Our aim was to tune the biaxial strain in the (001) plane until the mean nearest-neighbour distance of CdTe (zinc blende) came within 0.001 Å of 2.817 Å. All runs were done in CP2K with revPBE+D3(BJ). The runs were limited to -1.5, 0, +1.5 and +3 %, so no other settings were available to us.

The first run, at 0 %, gives 2.810 Å. Our current value is too low. From physics we expect that stretching a crystal usually moves its atoms apart. Following that, we chose +1.5 %, and it gave 2.817 Å. This is close enough to 2.817 Å, and we are done after two runs.